This section searches 8 crystals of space group Pm-3m for one with a longitudinal speed of sound of 4.6 km/s. A deviation of 0.1 km/s is allowed. Each candidate is calculated separately with vdW-DF-cx in SIESTA.

Earlier calculations provide the mean nearest-neighbour distance of all candidates. These values are listed below.

| candidate | mean nearest-neighbour distance (Å) |
|---|---|
| Li4HI3 | 2.91 |
| Ca3PbO | 2.61 |
| Sr3PbO | 2.78 |
| Li4H3I | 2.54 |
| Na4Br3F | 2.90 |
| Na4BrF3 | 2.61 |
| Ba3PbO | 2.95 |
| S | 2.57 |

Among crystals of space group Pm-3m, a larger mean nearest-neighbour distance mostly goes with a lower longitudinal speed of sound. This is known from earlier results. It helps us choose the next candidate.

For the first run, I chose Li4H3I. Its calculated longitudinal speed of sound is 4.9 km/s. The value lies above the target. A crystal with a larger mean nearest-neighbour distance is therefore next. This is Na4BrF3, at 2.61 Å. The result is 4.6 km/s. The result lies within the tolerance. This crystal is the answer, found after two runs.